## Screening of crystals of three elements for a target value of Debye temperature

The aim is to identify which of 15 crystals of three elements has a Debye temperature of 145 K, within 20 K. The Debye temperature is calculated for one candidate at a time with PBEsol in Quantum ESPRESSO.

For each candidate, the mean nearest-neighbour distance has been obtained in earlier calculations. These values are listed here.

| candidate | structure | mean nearest-neighbour distance (Å) |
|---|---|---|
| RbAg3Br4 | Pm-3m | 2.982 |
| Al3InP4 | I-42m | 2.386 |
| CdGeP2 | I-42d | 2.387 |
| MgBeSe2 | P3m1 | 2.311 |
| LiAl2Ru | Heusler | 2.588 |
| Ga2CdSe4 | I-4 | 2.452 |
| TiTaMo2 | Heusler | 2.737 |
| Al2InN3 | P-3m1 | 2.097 |
| Li2CuPb | F-43m | 2.751 |
| BaCd2As2 | P-3m1 | 2.840 |
| K4BrF3 | Pm-3m | 2.894 |
| PtRhMo6 | Pm-3 | 2.530 |
| Zr2CN | P4/mmm | 2.305 |
| TiGaN2 | P4/mmm | 2.094 |
| NbRhIr2 | P4/mmm | 2.734 |

Earlier results for crystals of three elements show that those with a larger mean nearest-neighbour distance mostly have a lower Debye temperature. This is used to guide the choice of candidates.

Al2InN3 was calculated first and yielded 782 K. As the last result is too high, RbAg3Br4, with a larger mean nearest-neighbour distance (2.982 Å), was calculated next and gave 150 K. With this result inside the tolerance, the search among the crystals was concluded after two runs.